At which biaxial strain in the (0001) plane does Al2PN (P3m1) have an in-plane stress of −4.60 GPa, within 0.50 GPa? This is determined with LDA calculations in SIESTA. Runs are possible only at -2, -1, +1 and +2 %.

A first calculation at +1 % yields 2.32 GPa. More stretching needs more tensile stress. As the value is too high, −2 % is the next setting to try. It gives −4.75 GPa. The result lies within the tolerance, and no further runs are needed.